Task: among 10 crystals that contain copper, find one with a bulk modulus of 113.1 GPa, within 3.0 GPa. I compute one candidate at a time, using MACE-MPA-0+D3(BJ) in MACE 0.3.16. The volume per atom of every candidate is already known from earlier calculations. I list them here.

| candidate | structure | volume per atom (Å³) |
|---|---|---|
| La2YCu3O6 | C2/m | 17.15 |
| AlIn2Cu3O6 | C2/m | 12.65 |
| ScInCu2O4 | C2/m | 13.41 |
| InCuO2 | R-3m | 14.04 |
| In2Cu2TeS3 | C2 | 23.03 |
| CuSiBiS | R3m | 22.48 |
| TaCuO3 | R-3c | 11.18 |
| GaInCu2O4 | P2/m | 12.60 |
| CdCu2SnO4 | C2/m | 14.32 |
| LiCuAg6O4 | C2 | 14.08 |

Among crystals that contain copper, a larger volume per atom has mostly gone with a lower bulk modulus in earlier results. This guides my choice.

The first calculation, for In2Cu2TeS3, gives 63.4 GPa. Too low a result was obtained, and the next candidate, La2YCu3O6, was picked for its smaller volume per atom of 17.15 Å³. Its result is 109.6 GPa. That is below the target. Next is CdCu2SnO4, with a smaller volume per atom of 14.32 Å³. Result: 100.3 GPa. Against expectation, CdCu2SnO4 ends up further from the target. Other things besides the volume per atom matter. I carry on. Since the value fell short of the target, ScInCu2O4 was chosen for its smaller volume per atom of 13.41 Å³. The result was 129.6 GPa. A straight line through the last two results puts the target at a volume per atom of about 13.92 Å³. Of those left, InCuO2 comes nearest, at 14.04 Å³. It gives 114.2 GPa. That is the crystal sought. I needed five runs to find it.